Crystals that contain lead: a search by volume per atom

Using SevenNet-l3i5 in SevenNet, I calculate the volume per atom of 13 crystals that contain lead one by one until one comes to 13.41 Å³, within 0.70 Å³. The following table gives the known mean atomic mass of every candidate.

| candidate | structure | mean atomic mass (u) |
|---|---|---|
| PbBiO3 | cubic perovskite | 92.8 |
| RhPb | P6/mmm | 155.1 |
| TiAl2PbO6 | R32 | 40.5 |
| LiPbOF | P4/nmm | 62.3 |
| SnPb4Se5 | I4/mmm | 134.2 |
| FePb2 | I4/mcm | 156.7 |
| ZnPbSb4O12 | P-31m | 52.9 |
| ZnPbTeSe | R3m | 119.8 |
| PbZrO3 | Pnma | 69.3 |
| GeSnPbC | P3m1 | 102.6 |
| ScTaPb2S6 | C2/m | 83.3 |
| Zn3PbS4 | Pm-3m | 66.4 |
| GePb | wurtzite | 139.9 |

To pick candidates, I rely on what earlier results show for crystals that contain lead: those with a higher mean atomic mass mostly have a larger volume per atom. For RhPb, the first candidate, I get a volume per atom of 21.71 Å³. Since the value is too high, I move to GeSnPbC, whose mean atomic mass is lower at 102.6 u. The result is 22.80 Å³. The result for GeSnPbC moved away from the target, against the rule of thumb, so mean atomic mass is not all that counts. I continue the search. I need a lower value, so I go to a crystal with a lower mean atomic mass. For ZnPbSb4O12, with 52.9 u, I get 13.70 Å³. This is the crystal I was looking for, so the search ends after three runs.